The task is to find, among 11 crystals that contain antimony, one with a density of 11.3 g/cm³ within 0.2 g/cm³. Candidates are calculated one by one with PBEsol in VASP. Known values of the mean atomic mass for all candidates:

```
candidate      structure  mean atomic mass (u)
Al4Sb3As            Amm2                 68.52
In2Ni6BiSb          Pmm2                 91.25
Sr3Zn6Sb3AsP2       P31m                 77.15
Ga5InSb4As2           Cm                 91.69
Cs2AgSbCl6        P4/mmm                 70.81
InSb2P3            P-6m2                 75.21
Al3InSbAsP2           Pm                 56.80
Ge4BiSb3Se10          Pm                 91.92
In4Sb3P            P-43m                106.94
Al2GaBSb3N          Amm2                 64.22
Hf3Nb3SnSb            R3                131.83
```

Among crystals that contain antimony, a higher mean atomic mass has mostly gone with a higher density in earlier results, and the search uses this as a guide.

Starting with InSb2P3, the result is 4.8 g/cm³.

The result is too low. A crystal with a higher mean atomic mass follows, Hf3Nb3SnSb at 131.83 u, and gives 11.3 g/cm³.

This crystal meets the target of 11.3 g/cm³ within the tolerance and is the one that was looked for.